### Tuning the density of Si2N2O (Cmc2_1) by biaxial strain in the (100) plane

For Si2N2O (Cmc2_1), we search for the biaxial strain in the (100) plane that gives a density of 2.77 g/cm³ within 0.01 g/cm³. The runs use PBE+D3(BJ) in CP2K. Calculations are available only at -1, 0, +1 and +2 %.

The first run, at 0 %, gives 2.81 g/cm³. So far the value is too high. The next setting is +2 %, chosen because stretching a crystal usually lowers its density. It gives 2.72 g/cm³. A straight line through the last two points meets the target near +0.9 %. We take +1 %, the nearest setting, which gives 2.77 g/cm³. This value is close enough to 2.77 g/cm³. The search is complete after three runs.